For PdP2 (C2/c), which biaxial strain in the (001) plane brings the density to 5.617 g/cm³, within 0.006 g/cm³? Each trial is a PBEsol calculation in VASP 6.6.1. The available settings are 0, +0.5, +1 and +1.5 %. There are no runs at any other setting.

At +0.5 %, the result is 5.656 g/cm³.

Current value: too high. The physics says that stretching a crystal usually lowers its density, so the next setting is +1 %, and it yields 5.627 g/cm³.

Closer, but not there yet. Further in the same direction, at +1.5 %, we get 5.599 g/cm³.

No available setting hits 5.617 g/cm³ within the tolerance. The two neighbours +1 % and +1.5 % bracket it, and of these +1 % is closer, at 5.627 g/cm³. Linear interpolation between them puts the target at about +1.18 %.

Written out in one place, the runs above in the order they were made:

```
strain (%)  density (g/cm³)
0.5                   5.656
1                     5.627
1.5                   5.599
```